At which biaxial strain in the (0001) plane does the density of TiAl2CoNi2 (P3m1) reach 6.19 g/cm³, within 0.01 g/cm³? To answer this I ran calculations with PBE in VASP. Runs are possible only at the following settings: 0, +1, +2 and +3 %.

The calculation at +3 %, the first of the series, gave 5.93 g/cm³. It is known that stretching a crystal usually lowers its density. As the value was too low, the next run used +2 %, and the result was 6.02 g/cm³. A linear estimate from the last two runs places the target at about +0.1 %. I ran the nearest available setting, 0 %, and obtained 6.19 g/cm³. As this is within the tolerance, no further runs were needed. The search took three runs in total.